Among 13 films with (11-20) faces, which one comes to an electron affinity of 4.52 eV, within 0.05 eV? To find out, PBEsol calculations are run in the unnamed plane-wave code, one crystal at a time.

Earlier calculations give the following values of band gap for the candidates.

```
candidate           crystal structure    film  band gap (eV)
Be3CdSeS3(11-20)                  R3m   3.6 Å           3.25
ScZn2Te3H(11-20)                P-6m2   5.8 Å           0.64
Zn4CdS5(11-20)                    R3m   5.8 Å           2.23
ZnHg4Te4Se(11-20)                 R3m   6.7 Å           0.85
MgZnHgTe3(11-20)                 P3m1  11.2 Å           1.25
Mg4Se3S(11-20)                  P-6m2   6.7 Å           2.34
GaIn3N4(11-20)                    R3m   6.9 Å           0.72
BaMg2As2(11-20)                 P-3m1   8.9 Å           1.25
Mg2Zn3TeSe4(11-20)                R3m   4.1 Å           2.46
B2PN(11-20)                      P3m1   5.8 Å           0.82
AlGaInP3(11-20)                  P3m1   7.9 Å           1.27
HfCdO3(11-20)                     R3c   5.5 Å           2.08
GaAs(11-20)                  wurtzite   8.0 Å           1.37
```

In previous results for films with (11-20) faces, the electron affinity is mostly smaller when the band gap is larger. That trend guides which candidate to try.

The search begins with HfCdO3(11-20), whose electron affinity is 3.93 eV.

Below the target. Next is MgZnHgTe3(11-20), with a band gap of 1.25 eV, which is smaller. The calculation gives 3.97 eV.

Since the value lies below the target, we take GaIn3N4(11-20), whose band gap is smaller at 0.72 eV. Its result is 4.65 eV.

From the last two results, a straight line meets the target at a band gap of roughly 0.82 eV. Among those left, B2PN(11-20) is nearest with 0.82 eV, and its result is 4.49 eV.

Since this lies within the tolerance, the search ends with this crystal.